Calculations with PBE in VASP 6.6.1 are used to find the biaxial strain in the (0001) plane that brings the volume per atom of MnZnSeS (P3m1) to 23.34 Å³ within 0.04 Å³. Calculations are available only at the following settings: -1.6, -0.8, 0, +0.8 and +1.6 %.

A first calculation at +0.8 % yields 23.22 Å³. With the result too low, the next setting is chosen on the side indicated by physics: stretching a crystal usually gives it more volume. The run at +1.6 % returns 23.44 Å³. No setting is found. The target of 23.34 Å³ falls between the results of +0.8 % and +1.6 %, which are adjacent settings, and neither is within the tolerance. The result for +1.6 %, 23.44 Å³, is the closer of the two. Linear interpolation gives about +1.24 % as the setting that would meet the target.